## Finding the pressure that gives La (P6_3/mmc) a target longitudinal speed of sound

This page tracks a search for the pressure that brings the longitudinal speed of sound of La (P6_3/mmc) to 2.81 km/s within 0.01 km/s, with each run done in VASP at the PBEsol level. Only the settings 0, 0.5, 1 and 1.5 GPa are available for runs, so the search is limited to these.

Starting from 1 GPa, the result is 2.85 km/s. That is above the target. To see which way the value moves, we also ran at 1.5 GPa and obtained 2.89 km/s.

A linear estimate based on the last two runs suggests about 0.50 GPa, so the next run is at 0.5 GPa, which comes out at 2.82 km/s. The result is within the tolerance, which completes the search after three runs.

The runs discussed so far are summarised below, from first to last.

| pressure (GPa) | longitudinal speed of sound (km/s) |
|---|---|
| 1 | 2.85 |
| 1.5 | 2.89 |
| 0.5 | 2.82 |